# Searching crystals of space group R3m for a given minimum direct gap

Target: minimum direct gap equal to 0.54 eV within 0.10 eV, among 11 crystals of space group R3m. Method r2SCAN, code VASP, one candidate per run.

For reference, here is the volume per atom of every candidate, taken from earlier calculations:

| candidate | volume per atom (Å³) |
|---|---|
| B5SbAs2P2 | 13.724 |
| SiGeSn2O8 | 23.379 |
| Cd3HgTe4 | 35.388 |
| SrSnO2 | 18.673 |
| LiAsSe2 | 21.139 |
| AlGaIn3P5 | 23.511 |
| Al2GaInSb4 | 30.747 |
| Al5SbAs3P | 23.608 |
| HfSeS | 24.402 |
| Al4SbAsP2 | 23.148 |
| Cs3RbLi2In2F12 | 16.520 |

The choice is guided by earlier results for crystals of space group R3m, where a larger volume per atom mostly came with a smaller minimum direct gap.

The first run, for LiAsSe2, gives 1.42 eV.

Too high. Moving to a larger volume per atom, I ran Al5SbAs3P (volume per atom 23.608 Å³) and got 1.15 eV.

Linear estimate from the last two points: volume per atom about 29.186 Å³. Nearest candidate left: Al2GaInSb4 at 30.747 Å³. Result: 0.36 eV.

Too low, so next a crystal with a smaller volume per atom: HfSeS (24.402 Å³), which gives 0.62 eV.

That is close enough to 0.54 eV to be within the tolerance, so this crystal is the one sought.